This report follows a search among 16 crystals that contain arsenic. The target is a minimum direct gap of 0.963 eV within 0.200 eV, and we calculate each candidate with mBJ in VASP. All structures have already been relaxed with r2SCAN, and we use them as they are. Each candidate comes with a known mean atomic mass, listed below.

| candidate | structure | mean atomic mass (u) |
|---|---|---|
| Zn3As2 | P4_2/nmc | 69.20 |
| Al4AsP3 | I-42m | 34.47 |
| CaAlAsO | P6_3mc | 39.50 |
| InCdAsS | R3m | 83.55 |
| AlIn2BAs4 | Cm | 70.89 |
| InAsS4 | I-4 | 53.00 |
| Pb3As2O8 | C2 | 69.19 |
| B3As2P | Imm2 | 35.54 |
| BeAl2SiAs4 | I-42m | 48.84 |
| GaAs | zinc blende | 72.32 |
| Ga3Sb2As | Imm2 | 87.94 |
| MgSiAs2O8 | Amm2 | 27.52 |
| Cs3As | Fm-3m | 118.41 |
| Si3As3N | P6_3/m | 46.15 |
| In3SbAsP | Pm | 95.35 |
| AlAs | Pa-3 | 50.95 |

For crystals that contain arsenic, earlier results show that the minimum direct gap mostly falls as the mean atomic mass rises, with a higher mean atomic mass giving a smaller minimum direct gap. This steers the search. We start with Si3As3N, which gives 1.600 eV. The last value lies above the target, so the next candidate needs a higher mean atomic mass. We choose InAsS4 (53.00 u), which gives 3.152 eV. For InAsS4, the value moves the wrong way despite its mean atomic mass. So mean atomic mass is not the only factor, and the search continues. We are above the target and move to a higher mean atomic mass: In3SbAsP, at 95.35 u, yields 0.221 eV. A linear estimate from the last two results suggests a mean atomic mass of roughly 84.63 u. The closest remaining candidate is InCdAsS, with 83.55 u, whose calculation yielded 1.196 eV. By linear estimate from the last two results, the target lies near a mean atomic mass of 86.37 u. The closest remaining candidate, Ga3Sb2As at 87.94 u, gives 0.782 eV. The result identifies this crystal as the one sought, which completes the search.